This search looks for the biaxial strain in the (0001) plane at which the minimum direct gap of CsNaF2 (R-3m) equals 5.28 eV, to within 0.01 eV. All runs are done with PBEsol in Quantum ESPRESSO 7.5. Relaxation of the structures was done earlier, using PBE. The search is limited to the settings 0, +0.5, +1 and +1.5 %, since runs are possible there and nowhere else.

A first run at 0 % gives 5.34 eV. The first run used a setting at one end of the range, and its result was too high. Only settings on one side of it remain. The next run uses +0.5 % and gives 5.31 eV. By a linear estimate from the last two runs, the target lies at about +1.00 %. The next run uses the nearest setting, +1 %, and gives 5.28 eV. That meets the target within the tolerance, so the search finishes with three runs.